Search among 9 crystals of space group P4/mmm that contain nitrogen for a lattice parameter a of 3.053 Å, within 0.010 Å. Each lattice parameter a is calculated separately, with PW91 in GPAW 26.7.0.

Candidates and their known mean atomic mass:

```
candidate  mean atomic mass (u)
Y2PN                      55.70
ScGaN2                    35.67
YAlN2                     35.98
InAlN2                    42.45
GaAlN2                    31.18
ScAlN2                    24.99
ScInN2                    46.95
GaInN2                    53.14
YScN2                     40.47
```

Earlier data on crystals of space group P4/mmm that contain nitrogen help here. Those with a higher mean atomic mass tend to have a larger lattice parameter a. So the mean atomic mass points to the next candidate. The first candidate is ScInN2. Its lattice parameter a comes out at 3.245 Å. Since the result is too high, the next candidate has a lower mean atomic mass. This is YScN2, with 40.47 u. Its result: 3.340 Å. For YScN2 the value went the wrong way. The rule of thumb failed here. The mean atomic mass is not the only factor. The search continues. Since the result is too high, the next candidate has a lower mean atomic mass. This is ScAlN2, with 24.99 u. Its result: 3.056 Å. This crystal matches the target 3.053 Å. The search stops after three runs.